Candidate search for a specified elastic constant C44 among crystals of three elements

This search looked for a crystal among 17 crystals of three elements whose elastic constant C44 was 62.72 GPa to within 4.00 GPa. Each candidate was calculated separately with PET-OMat-S in UPET.

For each candidate, volume per atom was available from earlier calculations and is shown here.

```
candidate                 volume per atom (Å³)
Mn3CdTe4 (P-3m1)                          24.8
GaNiO3 (R-3)                               9.9
Ni2CuSn (F-43m)                           13.4
FeCo2Ni (P4mm)                            11.0
Al6Ni2Ru (P-3m1)                          15.8
BeHgS2 (R3m)                              20.1
V3CrTe6 (R-3)                             24.9
TaNb2P3 (P-6m2)                           16.1
In3Bi2P (P3m1)                            35.4
In3SbP2 (I-4m2)                           29.6
K3Li3Bi2 (P-6m2)                          35.1
Li2CuGe (F-43m)                           13.2
Co3Ni2W2 (I4mm)                           12.4
YCoS3 (cubic perovskite)                  17.9
FeNi3S8 (R-3)                             14.3
YHfFe4 (F-43m)                            14.8
SiSn2Pb5 (P3m1)                           38.4
```

The choice was guided by earlier results for crystals of three elements: in most of them, a larger volume per atom came with a lower elastic constant C44. Starting with K3Li3Bi2, the result was 2.69 GPa. Since the last result fell short of the target, Mn3CdTe4 was tried next, as its volume per atom of 24.8 Å³ was smaller. It gave 9.11 GPa. The value was too low. The search moved to a smaller volume per atom with YHfFe4 (14.8 Å³), which gave 57.08 GPa. The last two results, joined by a straight line, suggested a volume per atom of about 13.6 Å³. The next run was therefore for Ni2CuSn, at 13.4 Å³, and gave 83.30 GPa. To bring the value down toward the target, FeNi3S8 was taken next for its larger volume per atom of 14.3 Å³. The result was 63.72 GPa. This crystal was within the tolerance of the target, and the search ended after five runs.